The biaxial strain in the (0001) plane at which the basal-plane Drude plasma energy of Ru (hcp) attains 8.00 eV, to within 0.03 eV, is to be determined. For this purpose, calculations are carried out with PBE using VASP. The settings open to calculation are restricted to 0, +1, +2 and +3 %.

A value of 8.37 eV results from the first run, at 0 %. The first run was made at the outermost setting available, and the value it gave lies above the target. Only settings on one side therefore remain, and the next run is made at +1 %, which gives 8.20 eV.

A straight line drawn through the last two points meets the target at about +2.2 %. The next run is carried out at the nearest available setting, +2 %, with the result 8.01 eV. This is within the tolerance, and the search ends.